The task is to find, among 14 crystals of three elements, one whose band gap is 2.40 eV to within 0.10 eV. Each candidate is calculated in turn with LDA in FLEUR. The structures were not relaxed with the same method: that step was done earlier with PBEsol.

The table below lists the candidates with their mean atomic mass, which is already known.

```
candidate  structure  mean atomic mass (u)
InAu3Sb         P2/m                165.50
FeNiPt2         Pmmm                126.17
K4SnS4         P-43m                 44.82
ZrSiGe2         Pmm2                 66.14
Ca4GeBr4       P-43m                 61.40
LuNbO4      I4_1/amd                 55.31
ZnSiS3            Cc                 37.93
ScTaO4          Cmmm                 48.32
RbGeI3           R3m                107.76
GdIn5Rh       P4/mmm                119.18
Ca4Sb2Se       P-6m2                 68.97
TiTaSi2         Pmmm                 71.25
Ca3BiN         Pm-3m                 68.64
TaAl2Co         Fmmm                 73.46
```

For crystals of three elements, earlier results suggest that the band gap tends to be smaller when the mean atomic mass is higher. We let this guide the search.

1. Starting with FeNiPt2, we find a band gap of 0.00 eV.
2. Since the value is too low, we look for a lower mean atomic mass. Ca4GeBr4, at 61.40 u, gives 0.27 eV.
3. The value falls short, which points to a crystal with a lower mean atomic mass. For K4SnS4 (mean atomic mass 44.82 u) the calculation yields 1.70 eV.
4. Too low. We therefore choose ZnSiS3, whose mean atomic mass is lower (37.93 u), and find 2.40 eV.

The result fits the target of 2.40 eV, so this is the crystal we wanted. In all, the search took four runs.